I want to know at what share of Se replaced by Te the density of HfSeS (C2/m) comes to 6.878 g/cm³, within 0.010 g/cm³, and I determine this from r2SCAN+D3(BJ) calculations run in VASP. For this check, calculations are possible at 0, 25, 50, 75 and 100 % only, and I cannot add intermediate settings.

A first calculation at 50 % yields 6.822 g/cm³. This is below the target, but one run alone does not show the trend. The second run, at 0 %, gives 6.760 g/cm³. From the last two runs, a linear estimate points to about 95 %, so I chose 100 % as the nearest available setting. It gives 6.979 g/cm³. Since the target falls between the values at 50 % and 100 %, I chose 75 %, which lies between them, and got 6.884 g/cm³. That meets the target within tolerance. I ended the search after four runs.